The aim is to find the biaxial strain in the (100) plane at which ZnSiAs2 (I-42d) has a density of 4.79 g/cm³, to within 0.01 g/cm³. The runs use PBEsol in Quantum ESPRESSO. Only a fixed set of settings can be run here: -3, -2, -1 and 0 %.

A first run at 0 % comes out at 4.74 g/cm³.

We are too low at the moment. Since stretching a crystal usually lowers its density, −2 % is the sensible next step. It comes out at 4.84 g/cm³.

Going by a straight line through the last two results, the target should be near −1.0 %. At −1 %, the nearest setting, we get 4.79 g/cm³.

Close enough to the target of 4.79 g/cm³. The search ends after three runs.

Here are the runs from this text, listed in order.

```
strain (%)  density (g/cm³)
0                      4.74
−2                     4.84
−1                     4.79
```